Task: find the pressure at which the change in volume per atom of GaSb (zinc blende) reaches -11.099 %, within 0.400 %. Calculations use PBE+D3(BJ) in VASP. Only 2, 4, 6 and 8 GPa are available as settings for the runs.

At 2 GPa, the first calculation yields -3.635 %. Setting 4 GPa was chosen next. The first run, at the end of the available range, had given a value above the target, which leaves only settings on one side. The run with 4 GPa gives -6.551 %. Fitting a straight line to the last two results puts the target near 7.1 GPa. A run at 8 GPa, the nearest available setting, yields -11.242 %. This is within tolerance of the target, and the search ends.